We want to find the biaxial strain in the (11-20) plane at which SiC (P3m1) has a minimum direct gap of 3.44 eV, allowing 0.01 eV either way. Each run is a calculation with r2SCAN in VASP. Runs are available at 0, +0.75, +1.5 and +2.25 % and at no other settings.

Starting at 0 %, the calculation returns 3.54 eV. The value from the first run, made at the end of the range, is too high. The remaining settings all lie on one side, so +0.75 % comes next. It yields 3.50 eV. Since the last step helped but fell short, the next run is at +2.25 %, further along. It gives 3.38 eV. A linear estimate from the last two runs points to about +1.50 %. The nearest setting available is +1.5 %, and there the result is 3.44 eV. At +1.5 % we get 3.44 eV, which meets the target. The search needed four runs.